Here we want to know what thickness of a hydrogen-capped film with (111) faces brings the minimum direct gap of Si (diamond) to 1.95 eV, within a tolerance of 0.02 eV. Each step is a calculation with PBEsol using GPAW. For this question, the allowed settings are 6.3, 9.4, 12.5 and 15.7 Å. A run at any other setting is not possible.

The first calculation, at 12.5 Å, gives 1.66 eV. Too low so far. One run is not enough to tell the direction, so the next calculation is at 15.7 Å, giving 1.60 eV.

Because the last step took us away from the target, the next setting is 6.3 Å, on the opposite side, giving 1.95 eV. This result is close enough to the target of 1.95 eV, and the search stops here after three runs.